**Searching over the biaxial strain in the (001) plane for a target minimum direct gap in HfTiO4 (I-4m2)**

The task is to find the biaxial strain in the (001) plane at which HfTiO4 (I-4m2) has a minimum direct gap of 2.451 eV, within 0.010 eV. The calculations are carried out with PBEsol in CP2K. Calculations can only be run at the following settings: -2.4, -1.2, 0, +1.2 and +2.4 %.

At 0 %, the first calculation gives 2.533 eV. The value is too high. A second run, at −2.4 %, is needed to see which direction helps, and it gives 2.708 eV. From a straight line through the two most recent points, the target lies near +1.1 %. At +1.2 %, the nearest available setting, the result is 2.480 eV. The last step went in the right direction but not far enough, so the next run is at +2.4 %. It gives 2.445 eV. That is within the tolerance, so the search finishes after four runs. By interpolation between the runs, the setting for exactly 2.451 eV is about +2.19 %.